We want the share of Te replaced by Se at which CdTe (zinc blende) has a maximum zone-centre vibration frequency of 157 cm⁻¹, within 2 cm⁻¹. To find it, runs are made with BLYP in SIESTA 5.4.2. Calculations can be run only at the following settings: 0, 25, 50, 75 and 100 %.

At 75 %, the starting point, the result is 164 cm⁻¹. The value is too high. A single run cannot tell us in which direction to move, so we try 100 % next, which gives 174 cm⁻¹. Drawing a straight line through the last two results, we expect the target at about 58 %. The nearest setting we can use is 50 %. It gives 161 cm⁻¹. A linear estimate from the last two runs puts the target at roughly 35 %. We therefore run at 25 %, the closest available setting, and obtain 156 cm⁻¹. This is within the tolerance of the target, and the search is complete.

The table below lists every run described above, in the order in which it was carried out.

```
share replaced (%)  max. vibration at Γ (cm⁻¹)
75                                         164
100                                        174
50                                         161
25                                         156
```